The target is a shear modulus of 113.39 GPa, with a tolerance of 4.00 GPa. There are 12 crystals that contain molybdenum to choose from. We calculate them one at a time, with SevenNet-l3i5 in SevenNet.

The next table shows one known value per candidate. It is the formation energy, taken from earlier calculations.

| candidate | structure | formation energy (eV/atom) |
|---|---|---|
| NbMoN2 | P3m1 | -0.6981 |
| TaNbCo9Mo | R3m | -0.1744 |
| NbVMo | I4mm | -0.0804 |
| NbMoCN | P4/mmm | -0.3634 |
| VMo2N3 | R32 | -0.6046 |
| Ta2MoN3 | P-6m2 | -0.8457 |
| Li4Fe3MoP4 | Amm2 | -0.6312 |
| HfMo4N5 | C2/m | -0.5579 |
| CrW2MoN4 | Cm | -0.2941 |
| KAgMo2C2 | P-6m2 | 0.4620 |
| TaNbMo2 | P2/m | -0.1193 |
| TaMoAsC | P3m1 | -0.1805 |

The formation energy is a good guide here. For crystals that contain molybdenum, earlier results show that a higher formation energy mostly means a lower shear modulus. We choose candidates with this in mind.

Let us begin with NbVMo. Its shear modulus is 28.74 GPa. The value lies below the target. The next candidate should have a lower formation energy. Ta2MoN3 has -0.8457 eV/atom, and it gives 126.16 GPa. By a straight line through the last two points, the target lies near -0.7454 eV/atom in formation energy. NbMoN2 (-0.6981 eV/atom) is nearest and gives 116.74 GPa. This is the crystal we were looking for. The search stops here.